I ran PET-OMAD-S+D3(BJ) in UPET to find the share of Al replaced by Ga at which Al2O3 (C2/m) reaches a mean nearest-neighbour distance of 1.836 Å. The tolerance was 0.004 Å. At the moment the only settings I can compute are 0, 25, 50, 75 and 100 %.

I started at 75 %. That gives 1.849 Å.

That is too high. One run doesn't show which way to go, so I made a second one at 50 %. It gives 1.839 Å.

This is close enough to 1.836 Å. The search ends after two runs.